**Finding the biaxial strain in the (111) plane that gives CuI (zinc blende) a target band gap**

For CuI (zinc blende), find the biaxial strain in the (111) plane that gives a band gap of 1.05 eV, to within 0.01 eV. You compute each setting with PBE in Quantum ESPRESSO. Only the settings -2, -1, 0, +1 and +2 % are available for runs.

Run one uses 0 % and returns 1.10 eV. Too high, and with only one point you cannot tell the direction. The next run, at −2 %, gives 1.13 eV.

Wrong direction: the next run, at +1 %, lies on the other side and gives 1.05 eV. This lies within the tolerance, so the search stops.